Let us ask at what biaxial strain in the (010) plane the volume per atom of GaAlP2 (Cm) equals 21.318 Å³, allowing a tolerance of 0.060 Å³. The answer comes from calculations with MACE-MPA-0, made in MACE. We are restricted to the settings 0, +1, +2 and +3 %, since these are the only ones for which calculations can be run.

The search starts at 0 %, where the calculation gives 20.932 Å³. The value so far is too low. Since stretching a crystal usually gives it more volume, the next setting lies on the side that corrects this, and it is +1 %. It gives 21.198 Å³. Continuing in the same direction to +2 %, since the last step fell short, we find 21.480 Å³. The search ends without a setting that meets the tolerance. The neighbouring settings +1 % and +2 % give results on either side of 21.318 Å³, and of these +1 % comes closest, with 21.198 Å³. Interpolating linearly between them places the target at about +1.4 %.